# Setting the band gap of Ga2O3 (C2/m) by variation of biaxial strain in the (001) plane

Using PBE in VASP, runs on Ga2O3 (C2/m) are made at several values of biaxial strain in the (001) plane until the band gap comes to 1.67 eV, within 0.05 eV. Calculations could be carried out only at the following settings: -1.5, 0, +1.5 and +3 %.

Starting at 0 %, the calculation yielded 1.96 eV. As the value is too high and the direction is not yet known, a second point was calculated at -1.5 %. The result was 2.10 eV. A linear estimate from the last two results places the target near +3.1 %. The run at +3 %, the closest setting available, gave 1.51 eV. According to a linear estimate based on the last two runs, the target lies at about +1.8 %. The nearest possible setting is +1.5 %, and it gave 1.76 eV. No available setting gives a result within the tolerance. The two settings on either side of the target of 1.67 eV are +1.5 % and +3 %, and the closer of them is +1.5 %, which gave 1.76 eV. Linear interpolation between their results indicates a setting of about +2.0 %.